Screening crystals that contain oxygen for a target density

Goal: among 13 crystals that contain oxygen, find one with a density of 6.644 g/cm³ within 0.090 g/cm³. The density is computed with PBE+D3(BJ) in VASP 6.6.1 for one candidate after another. I start from the mean atomic mass, which is available for all candidates:

\begin{tabular}{lrr}
\hline
candidate & structure & mean atomic mass (u) \\
\hline
MnO2 & P-3m1 & 28.98 \\
InAgP2O6 & C2 & 38.06 \\
InBrO & Pmmn & 70.24 \\
Ti2SiO2 & I-4m2 & 31.16 \\
Sr2ZrGeO6 & Pmm2 & 43.51 \\
TaNb3O8 & P2/m & 48.97 \\
SnSb2O6 & R3 & 50.91 \\
MgCdSnO3 & P4mm & 50.57 \\
AuSO3 & P2\_1/m & 55.41 \\
LiIO4 & I4\_1/a & 32.97 \\
Ca3TaPO7 & I4mm & 37.01 \\
MgGe2O5 & Cmcm & 31.20 \\
CoSO & P3m1 & 35.66 \\
\hline
\end{tabular}

My choice follows a trend from earlier results for crystals that contain oxygen: a higher mean atomic mass mostly means a higher density. First run: CoSO, giving 5.020 g/cm³. Since the result is below the target, I picked a crystal with a higher mean atomic mass: AuSO3, at 55.41 u. It gives 6.586 g/cm³. That is within tolerance of the target, so this is the crystal the search was for.